We ask at which biaxial strain in the (0001) plane the density of Ti (hcp) reaches 4.41 g/cm³ within 0.01 g/cm³, and answer this with GFN1-xTB calculations in tblite. We compute this quantity only at -1, -0.5, 0, +0.5 and +1 %.

The search begins at +0.5 %, which yields 4.34 g/cm³. The value so far is too low. Since stretching a crystal usually lowers its density, the next run uses −0.5 %, which gives 4.39 g/cm³. A linear estimate from the last two runs puts the target near −0.90 %, so we run at −1 %, the closest available setting, and obtain 4.41 g/cm³. This run satisfies the tolerance and completes the search.

The table below lists all runs described above in the order in which we performed them.

```
strain (%)  density (g/cm³)
0.5                    4.34
−0.5                   4.39
−1                     4.41
```